**Searching crystals that contain carbon for a target mean nearest-neighbour distance**

We sought to identify which of 11 crystals that contain carbon has a mean nearest-neighbour distance of 2.394 Å, to within 0.020 Å, by calculating the mean nearest-neighbour distance of one candidate at a time with PBEsol in GPAW 26.7.0.

The following table gives the known mean atomic mass of each candidate.

```
candidate   structure  mean atomic mass (u)
Ge2SnPb5C4       P3m1                 112.3
Si3Ge2C         I-4m2                  40.3
SnCO4              C2                  32.5
TaNbC            P2/m                  95.3
Zr2Nb3CN4        Immm                  52.9
ZrInC2           P2/m                  57.5
TiCO4            Cmmm                  20.6
HfNbCN          P-6m2                  74.4
GeSn4C3          P3m1                  72.9
TaInC2         P6_3mc                  79.9
MoCS           Cmc2_1                  46.7
```

Earlier data for crystals that contain carbon suggest that the mean atomic mass and the mean nearest-neighbour distance vary together: where the mean atomic mass is higher, the mean nearest-neighbour distance is mostly larger as well. The choice of candidates followed this pattern.

For the first candidate, MoCS, the calculation gave 1.880 Å. With the result below the target, the search moved to Ge2SnPb5C4, whose mean atomic mass is higher at 112.3 u, and obtained 2.399 Å. Ge2SnPb5C4, at 2.399 Å, fulfils the criterion, and the search concluded after two runs.